### Finding the pressure that gives InN (wurtzite) a chosen lattice parameter c

This section looks for the pressure at which InN (wurtzite) has a lattice parameter c of 5.660 Å. A deviation of 0.003 Å is allowed. The calculations use AM05 in ABINIT 10.8.3. The calculations can only be done at 0, 1.5, 3 and 4.5 GPa.

I started at 1.5 GPa. This gives 5.701 Å. So far the result is too high. Since pressure usually shortens the lattice parameters, the next setting should be 4.5 GPa. The run with 4.5 GPa gives 5.660 Å. This result is within the tolerance of the target. The search ends here.